Tuning the volume per atom of CoCuAu2Sn4 (P2/m) by varying the strain along [001] under uniaxial stress

The question is at which strain along [001] under uniaxial stress the volume per atom of CoCuAu2Sn4 (P2/m) reaches 19.612 Å³, within 0.007 Å³. I answered it with PBEsol calculations in VASP. The set of possible settings is fixed: -0.75, 0, +0.75 and +1.5 %.

A first calculation at +0.75 % returns 19.567 Å³. So far the value is too low. The next setting follows from the fact that stretching a crystal usually gives it more volume, which points to +1.5 %. Its result is 19.614 Å³.

That is within the tolerance, so the search stops here. Interpolated, the exact target of 19.612 Å³ corresponds to about +1.468 %.